**A prescribed volume per atom for BaMg2Sb2 (P-3m1) and the biaxial strain in the (0001) plane required to reach it**

Calculations with PBEsol, performed with VASP, are used to establish at which biaxial strain in the (0001) plane the volume per atom of BaMg2Sb2 (P-3m1) comes to 32.275 Å³ within 0.070 Å³. The settings open to calculation are restricted to -1.6, -0.8, 0, +0.8 and +1.6 %.

At 0 %, the first run yields 31.649 Å³.

Because the current result is too low and stretching a crystal usually gives it more volume, the search proceeds to +0.8 %. The value found there is 31.983 Å³.

A straight line through the last two runs reaches the target at about +1.50 %. The nearest available setting is +1.6 %, which gives 32.315 Å³.

The tolerance is thereby met, and no further runs are needed.